Among 11 crystals that contain nitrogen, we look for one with a density of states near the Fermi level of 0.466 states/eV per atom, to within 0.010 states/eV per atom. Calculations use r2SCAN+rVV10 in VASP 6.6.1, one candidate per run. All structures used here come from a prior relaxation with LDA.

Here are the candidates with their known mean atomic masses:

```
candidate         mean atomic mass (u)
HfNbCN (R3m)                      74.4
WMo3N4 (P-6m2)                    66.0
HfTiN2 (P4/mmm)                   63.6
Ta2MoCN2 (Amm2)                   83.0
TiTa2CN2 (Amm2)                   75.0
Ta2VCN2 (Amm2)                    75.5
Hf3V2CN4 (R-3m)                   70.5
Ti3V2CN4 (R-3m)                   31.4
Ti2Nb3N5 (P-6m2)                  44.4
Ta2NbCN2 (Amm2)                   82.5
Hf2Nb3N5 (P-6m2)                  70.6
```

Earlier results for crystals that contain nitrogen point to a trend. A higher mean atomic mass mostly comes with a lower density of states near the Fermi level, so we pick candidates accordingly.

1. For HfTiN2, the first crystal calculated, the density of states near the Fermi level is 0.368 states/eV per atom.
2. The result is below the target, which points to a crystal with a lower mean atomic mass. For Ti2Nb3N5, with a mean atomic mass of 44.4 u, the value obtained is 0.462 states/eV per atom.

The value is within the tolerance, so the search ends with this crystal after two runs.